# A crystal with a given electronic permittivity among crystals that contain copper

The task is to find, among 11 crystals that contain copper, a crystal whose electronic permittivity is 4.8 within 0.1. Each candidate is calculated in turn with r2SCAN+D3(BJ)-ATM, using the unnamed plane-wave code. Before the search, the band gap of each candidate is known from previous calculations, as listed below.

| candidate | structure | band gap (eV) |
|---|---|---|
| TaCuAg2Te4 | P-42m | 1.317 |
| GaCuO2 | R-3m | 1.322 |
| K5CuSb2 | R-3m | 1.382 |
| TaCu3S4 | P-43m | 2.087 |
| NbCu3S4 | P-43m | 1.823 |
| Y2InCu3O6 | C2/m | 2.205 |
| AlGaCu2O4 | R-3m | 1.728 |
| VCu3S4 | P-43m | 1.203 |
| AlCuSe2 | P6_3/mmc | 1.270 |
| YCuO2 | R-3m | 2.920 |
| AlCuS2 | P6_3/mmc | 1.713 |

Guide for the search: in earlier results for crystals that contain copper, a larger band gap mostly came with a lower electronic permittivity.

The calculation for K5CuSb2, the first candidate, gives 5.7.

The result is too high. With a larger band gap of 2.087 eV, TaCu3S4 is next and gives 5.9.

The rule of thumb fails for TaCu3S4, whose result moved away from the target. The band gap is therefore not the only thing that counts. As the result exceeds the target, we turn to a crystal with a larger band gap, namely YCuO2 (2.920 eV), which yields 4.6.

This is too low, so the next candidate has a smaller band gap: Y2InCu3O6, at 2.205 eV. It gives 4.8.

That meets the tolerance. The search ends here after four runs.